This search determines the strain along [100] under uniaxial stress that brings the density of TiSi2 (Fddd) to 4.211 g/cm³, within 0.008 g/cm³. Calculations use PET-OMAD-S and are performed in UPET. Runs are available only at the following settings: -2.4, -1.2, 0, +1.2 and +2.4 %.

The first run is made at 0 % and gives 4.177 g/cm³. Because stretching a crystal usually lowers its density, and the value obtained so far is too low, the search moves to -2.4 %. This run gives 4.253 g/cm³.

Assuming a linear dependence between the last two runs gives -1.1 %. The closest setting available, -1.2 %, yields 4.215 g/cm³. The search is terminated: the tolerance is satisfied after three runs.